Screening crystals that contain nitrogen for a target band gap

We have 8 crystals that contain nitrogen and want one with a band gap of 4.06 eV, allowing 0.20 eV. Calculations with r2SCAN+D3(BJ) in GPAW are made for one candidate at a time. The atomic positions and cell shapes come from an earlier relaxation with PBE. We start from the mean atomic mass of the candidates, known in advance and given in the following table.

| candidate | structure | mean atomic mass (u) |
|---|---|---|
| Ga3InAsN3 | P3m1 | 55.12 |
| Ga3As2N | P3m1 | 62.17 |
| AlN | wurtzite | 20.49 |
| CdGePN | P3m1 | 57.51 |
| InN | wurtzite | 64.41 |
| Ga3AsN2 | Imm2 | 52.02 |
| Ge3N4 | P6_3/m | 39.13 |
| CdSnN2 | P-4m2 | 64.78 |

Earlier results for crystals that contain nitrogen show that those with a higher mean atomic mass mostly have a smaller band gap. We use this to guide the choice.

First we calculate InN and find 0.00 eV.

We fall short of the target, so the next candidate is Ge3N4, with a lower mean atomic mass of 39.13 u. Its result is 2.42 eV.

By a straight-line estimate, we want a mean atomic mass of about 22.00 u. The remaining candidate closest to this is AlN (wurtzite), at 20.49 u, and it gives 4.77 eV.

After three runs, the search ends without a match. Taken together, the results so far and the rule that guided the search place the wanted crystal at a mean atomic mass between 20.49 u and 39.13 u, yet none of the untried candidates falls in that range. The closest result was that of AlN (wurtzite), at 4.77 eV.